## Locating a crystal of a given band gap among crystals of space group Imm2

Which of 9 crystals of space group Imm2 reaches a band gap of 3.76 eV within 0.10 eV? We answer this by calculating each candidate in turn with revPBE in GPAW. The structures come from a prior relaxation with PBE.

Each candidate comes with a known mean atomic mass, listed below.

| candidate | mean atomic mass (u) |
|---|---|
| BaCaZr2O6 | 45.59 |
| Ga5Sb4P | 86.66 |
| ZrTiPb2O6 | 64.95 |
| HfAl2PbO6 | 53.56 |
| GaIn2As3 | 87.35 |
| Ga2In3P5 | 63.88 |
| GaIn2P3 | 65.38 |
| GaIn2Sb3 | 110.77 |
| GaIn2N3 | 56.90 |

Among crystals of space group Imm2, a higher mean atomic mass mostly goes with a smaller band gap, according to earlier results. The search uses this to pick the next candidate. For HfAl2PbO6, the first candidate, we obtain a band gap of 3.06 eV. The value falls short, so we move to BaCaZr2O6, with a lower mean atomic mass of 45.59 u. It returns 3.71 eV. The search therefore ends with this crystal after two runs.